## Choice of biaxial strain in the (0001) plane for a set mean nearest-neighbour distance of Bi3Sb5 (R3m)

Which biaxial strain in the (0001) plane gives Bi3Sb5 (R3m) a mean nearest-neighbour distance of 2.9693 Å? The tolerance is 0.0020 Å. Runs with PBEsol in VASP settle this. Runs are available only at the following settings: -1.5, -0.75, 0, +0.75 and +1.5 %.

The search starts at +1.5 %. The value there is 2.9779 Å. It is known that stretching a crystal usually moves its atoms apart. The value reached so far is too high. The next run therefore uses 0 %. Its result is 2.9611 Å.

Drawing a straight line through the last two results gives about +0.73 %. The closest setting available is +0.75 %. It yields 2.9693 Å. This value counts as a match for the target of 2.9693 Å. The search ends here.